The aim is to find, among 13 crystals that contain yttrium, one with a band gap of 5.903 eV, within 0.200 eV. Candidates are calculated one by one with PBE in the unnamed code.

The table lists the mean nearest-neighbour distance of each candidate, taken from earlier calculations.

\begin{tabular}{lrr}
\hline
candidate & structure & mean nearest-neighbour distance (Å) \\
\hline
YAl3O6 & R3 & 1.920 \\
LuYO3 & R-3c & 2.173 \\
YPO4 & I4\_1/amd & 1.686 \\
Y2BiO2 & I4/mmm & 2.503 \\
YCd4SbS2O2 & P4/mmm & 2.473 \\
Y2TaPO8 & Cm & 1.883 \\
YCd4SbO4 & P4/mmm & 2.340 \\
YTaPb2O6 & Amm2 & 2.065 \\
YAl6InO12 & P1 & 1.837 \\
Y3GaN4 & R-3m & 2.363 \\
YTaO4 & P2/c & 1.987 \\
Y2ScAlO6 & R3 & 2.039 \\
YAl3N4 & Cmmm & 2.094 \\
\hline
\end{tabular}

In earlier results for crystals that contain yttrium, mean nearest-neighbour distance and band gap mostly move in opposite directions. A candidate with a larger mean nearest-neighbour distance is therefore expected to have a smaller band gap.

Starting with YAl3O6 gives 4.946 eV. Too low. Next comes YAl6InO12, with a smaller mean nearest-neighbour distance of 1.837 Å. Result: 3.438 eV. YAl6InO12 goes against the rule of thumb: its result lies further from the target. The mean nearest-neighbour distance alone does not decide. The search goes on. Since the value is too low, YPO4 is tried next for its smaller mean nearest-neighbour distance of 1.686 Å. It gives 5.893 eV. The result lies within the tolerance, so this is the crystal being sought.